Task: find the biaxial strain in the (0001) plane that brings the volume per atom of Li2NbNi3O8 (P6_3mc) to 9.49 Å³ (tolerance 0.03 Å³). Method: PBE, program: VASP. Only the following settings are available for calculation: -4.5, -3, -1.5 and 0 %.

First run: 0 %, result 10.01 Å³. The last result is too high, and stretching a crystal usually gives it more volume. Accordingly, -1.5 % is tried next. It yields 9.84 Å³. From the last two runs, a straight line puts the target near -4.6 %. Taking the closest setting, -4.5 %, gives 9.49 Å³. The result lies within the tolerance, and the search stops here, after three runs.